The aim is to find the strain along [0001] under uniaxial stress at which the volume per atom of Ce2HfO6 (P-3m1) reaches 12.377 Å³, within 0.005 Å³. Calculations with r2SCAN in VASP answer this. Calculations could be carried out at -3, -2, -1 and 0 % and at no other settings.

A first calculation at 0 % returns 12.445 Å³.

The value obtained so far is too high. Since stretching a crystal usually gives it more volume, the search moves to −1 %. This run gives 12.409 Å³.

By a linear estimate, the target lies at roughly −1.9 %. The run is made at −2 %, the nearest available setting. It returns 12.375 Å³.

The result is within the tolerance. No further runs are needed.